Calculations with PET-MAD-S 1.6+D3(BJ) in UPET 0.3.1 serve to determine the strain along [11-20] under uniaxial stress at which Ti3Ga (P6_3/mmc) reaches a volume per atom of 15.939 Å³, within 0.009 Å³. Calculations can be carried out only at the following settings: -1.5, -0.75, 0, +0.75 and +1.5 %.

The search starts at 0 %, which gives 15.897 Å³.

So far the result is too low, and stretching a crystal usually gives it more volume. This points to +0.75 % as the next setting, which yields 15.937 Å³.

Here the result falls within the tolerance, which concludes the search.